### Finding the biaxial strain in the (110) plane at which Rh (fcc) reaches a target strain normal to the plane

We want the biaxial strain in the (110) plane at which Rh (fcc) has a strain normal to the plane of -0.518 %. A tolerance of 0.100 % is allowed. The runs use TPSS in VASP 6.6.1. Only -2, -1, +1 and +2 % can be used as settings.

At +2 %, the first run gives -1.036 %. We try -1 % next, because the value is too low and a crystal that is stretched in a plane usually gets thinner across it. The run gives 0.617 %. The last two runs define a straight line. It meets the target at roughly +1.1 %. At +1 %, the nearest setting, we get -0.547 %. Close enough. The search stops after three runs.

The table lists all runs described above, in the order they were made.

```
strain (%),normal strain (%)
2,-1.036
-1,0.617
1,-0.547
```